Selecting from crystals that contain aluminium by minimum direct gap

The question is which of 12 crystals that contain aluminium comes within 0.08 eV of a minimum direct gap of 1.65 eV. Calculations with WC in FLEUR check one candidate at a time. Structure relaxation precedes these calculations and uses PBEsol.

The mean atomic mass of each candidate, known beforehand, appears below.

| candidate | mean atomic mass (u) |
|---|---|
| YAl2InN4 (R3m) | 39.21 |
| YAl2GaN4 (P-42m) | 33.58 |
| Y2ScAlGaN5 (Cm) | 38.95 |
| AlGa2SbP2 (I-4m2) | 58.36 |
| AlBAs2 (R3m) | 46.91 |
| GaAlAs2 (Pmn2_1) | 61.64 |
| AlGa3O6 (R3) | 33.21 |
| Al2InP3 (P3m1) | 43.62 |
| AlGaInP3 (Imm2) | 50.74 |
| LaScAl2O6 (Fm-3m) | 33.38 |
| AlInP2 (P-4m2) | 50.94 |
| YAlGaN3 (P3m1) | 37.94 |

For crystals that contain aluminium, earlier results link a higher mean atomic mass to a smaller minimum direct gap in most cases. The search uses this to pick candidates.

1. The candidate AlGa3O6 goes first and gives 3.47 eV.
2. Since the value is too high, we choose AlInP2, whose mean atomic mass is higher at 50.94 u. Its result is 1.64 eV.

That is within the tolerance, so this crystal is the one sought. The search stops here.